Which of 11 crystals of three elements has a minimum direct gap of 2.3 eV, to within 0.2 eV, is determined by calculating one candidate after another with BEEF-vdW in VASP 6.6.1. Earlier calculations provide the mean nearest-neighbour distance of every candidate, as summarised in the table below.

```
candidate           mean nearest-neighbour distance (Å)
LuNbO4 (I4_1/a)                                    1.96
Al5Sb2As3 (Imm2)                                   2.53
Y2Si2O7 (C2/m)                                     1.75
Bi2SO2 (Pnnm)                                      2.39
MgCd5S6 (Cm)                                       2.53
LuSbO4 (I4_1/a)                                    1.99
HfSiSe4 (I4_1/amd)                                 2.37
Sb2SeO2 (I4/mmm)                                   2.47
Ca2SiO4 (I4/mmm)                                   1.96
AgGaS2 (I-42d)                                     2.39
Al3InP4 (Amm2)                                     2.40
```

Earlier results for crystals of three elements show that those with a larger mean nearest-neighbour distance mostly have a smaller minimum direct gap. This was used to guide the choice of candidates.

A first calculation is performed for Al3InP4 and yields a minimum direct gap of 1.7 eV. With the result below the target, Bi2SO2 is selected next for its smaller mean nearest-neighbour distance of 2.39 Å. This yields 1.2 eV. The result for Bi2SO2 moved away from the target, contrary to the rule of thumb, so the mean nearest-neighbour distance alone does not determine the outcome. The search is continued. As the value falls short of the target, a candidate with a smaller mean nearest-neighbour distance is chosen, namely HfSiSe4 (2.37 Å), which yields 0.9 eV. The rule of thumb is not followed by HfSiSe4, whose result moved away from the target. Factors other than the mean nearest-neighbour distance therefore play a role, and the search is continued. A crystal with a smaller mean nearest-neighbour distance is required because the result lies below the target. LuNbO4, with a mean nearest-neighbour distance of 1.96 Å, is calculated next and gives 3.8 eV. This result is too high, so a crystal with a larger mean nearest-neighbour distance is taken next: LuSbO4, with a mean nearest-neighbour distance of 1.99 Å. It gives 2.2 eV. This is within the tolerance of the target, 2.3 eV, and this crystal is therefore identified as the one sought. The search ended after five runs.